Using PBEsol in Quantum ESPRESSO, the pressure was adjusted from run to run to bring the band gap of ScAl2Ga2N5 (R3m) to 2.613 eV, within 0.020 eV. The available settings are limited to 0, 2.5, 5 and 10 GPa.

Starting at 0 GPa, the value obtained is 2.575 eV. An undershoot at the very first run, which used the outermost setting, leaves a single direction open. Moving one step in that direction, to 5 GPa, gives 2.746 eV. The runs at 0 GPa and 5 GPa enclose the target, so the next setting is 2.5 GPa, between them. The result is 2.663 eV. The search ends without a match. The target of 2.613 eV lies between the results for 0 GPa and 2.5 GPa, which are neighbours among the available settings, yet both are outside the tolerance. 0 GPa comes closest with 2.575 eV. Interpolating linearly gives roughly 1.1 GPa.